For Ga2AsP (P3m1), the share of Ga replaced by Al is varied until the band gap is within 0.050 eV of 1.582 eV. All runs use LDA in GPAW. Crystal structures were relaxed with PBE before these calculations. Runs exist for 0, 33.3, 50, 83.3 and 100 % only. Other settings are not covered.

Starting value: 1.236 eV at 83.3 %. Below target, direction unknown. Next run at 100 %: 1.605 eV.

The result matches 1.582 eV within the tolerance. The search ends after two runs. Interpolation between runs places exactly 1.582 eV at about 99.0 %.